Among 11 crystals that contain lanthanum, the aim is to find one whose shear modulus equals 46.74 GPa to within 2.00 GPa. Candidates are calculated one after another with SevenNet-0 in SevenNet. The table below lists the mean nearest-neighbour distance of every candidate, taken from earlier calculations.

\begin{tabular}{lrr}
\hline
candidate & structure & mean nearest-neighbour distance (Å) \\
\hline
Sr3LaBi2 & Immm & 3.42 \\
LaYSi2O7 & C2 & 1.77 \\
LaLuTa2O8 & P-1 & 1.98 \\
LaScAl4 & Pmma & 2.88 \\
LaLuY2O6 & P3m1 & 2.31 \\
LaCuO3 & cubic perovskite & 2.10 \\
LaScHf2O7 & C2/c & 2.02 \\
NaLaZr2O6 & Pmm2 & 2.15 \\
LaYSc2O6 & Pmn2\_1 & 2.15 \\
LaAs & rock salt & 3.09 \\
LaAlO3 & Imma & 2.03 \\
\hline
\end{tabular}

For crystals that contain lanthanum, earlier results indicate that the mean nearest-neighbour distance and the shear modulus mostly move in opposite directions: a larger mean nearest-neighbour distance tends to accompany a smaller value of shear modulus. The choice of candidates follows this.

First, LaScAl4 is calculated, giving a shear modulus of 24.52 GPa.

Too low a value calls for a smaller mean nearest-neighbour distance, so LaLuY2O6 (2.31 Å) follows. It gives 27.28 GPa.

Because the result is too low, LaScHf2O7 is calculated next. Its mean nearest-neighbour distance of 2.02 Å is smaller, and it yields 25.65 GPa.

The result for LaScHf2O7 moved away from the target, against the rule of thumb, so the mean nearest-neighbour distance does not account for everything. The search continues. To raise the value, the next candidate is LaYSi2O7, with a smaller mean nearest-neighbour distance of 1.77 Å. Its result is 45.81 GPa.

This is the crystal that was looked for, and the search ends.